We look for a crystal with a bulk modulus of 68.72 GPa, within 8.00 GPa, among 13 crystals that contain boron. Candidates are calculated one at a time with PET-OMAD-S, using UPET. Previous calculations provide the formation energy for all candidates, summarised here.

| candidate | structure | formation energy (eV/atom) |
|---|---|---|
| AlB2AsP2 | P3m1 | −0.147 |
| AlB2 | P6/mmm | −0.039 |
| Mg3B5C | Amm2 | −0.128 |
| Ti6Ga2B | P-62m | −0.466 |
| Al3Ga2BN6 | P3m1 | −0.994 |
| InGeB | P6_3/mmc | 0.424 |
| Ta3W3B2P2 | Amm2 | −0.486 |
| Al3BN4 | P-43m | −1.239 |
| Y6GaPbBC | P4mm | −0.482 |
| LuMgAgB6 | Amm2 | −0.076 |
| TaV2B6 | R-3m | −0.750 |
| GaB5As3N3 | Cm | −0.097 |
| LaYRu6B4 | P6/mmm | −0.423 |

For crystals that contain boron, earlier results indicate that the bulk modulus is mostly lower where the formation energy is higher. The choice of candidates follows this trend. We start with Al3Ga2BN6, which gives 203.69 GPa. Since the value is too high, the next choice is LuMgAgB6, with a higher formation energy of −0.076 eV/atom. The result is 158.66 GPa. This is too high, so the next candidate has a higher formation energy: InGeB, whose formation energy is 0.424 eV/atom. It gives 63.58 GPa. With this result, the search for a crystal near 68.72 GPa is complete.